Among 11 crystals of space group P4_2/mmc, one with a formation energy of -0.400 eV/atom, within 0.060 eV/atom, is sought. Calculations use PBEsol in GPAW, one candidate per run.

The candidates and their volumes per atom, from earlier calculations:

| candidate | volume per atom (Å³) |
|---|---|
| CsKAgAuCl6 | 25.86 |
| LiZn | 14.09 |
| GeH | 11.61 |
| MoH | 9.24 |
| CsKInAgCl6 | 27.74 |
| CsKAgSbCl6 | 29.22 |
| TiH | 9.66 |
| CsRbSnI6 | 42.27 |
| PtS | 18.35 |
| CsKGaAgCl6 | 25.90 |
| CuO | 10.82 |

In earlier results for crystals of space group P4_2/mmc, the volume per atom and the formation energy mostly move in opposite directions. A candidate with a larger volume per atom is therefore expected to have a lower formation energy.

The search starts with CuO: formation energy is -0.576 eV/atom. The result is below target. Next is MoH, with a smaller volume per atom of 9.24 Å³, giving 0.095 eV/atom. The value is too high. TiH, whose volume per atom is larger at 9.66 Å³, gives -0.439 eV/atom. The result lies within the tolerance, so the search stops at this crystal.